The target is a band gap of 3.06 eV for Li2ICl (R-3m), within 0.01 eV. The corresponding biaxial strain in the (10-10) plane is located by a sequence of LDA calculations in Quantum ESPRESSO. Only the settings -3.6, -2.4, -1.2 and 0 % are accessible to the calculations.

Starting at -1.2 %, the calculation returns 3.11 eV. The first result lies above the target, but the direction in which to proceed cannot be inferred from one run. At -3.6 %, the value is 2.98 eV. A linear estimate from the last two runs gives about -2.1 %. Since -2.4 % is the nearest available setting, it is used next, yielding 3.06 eV. With this result inside the tolerance, the search ends.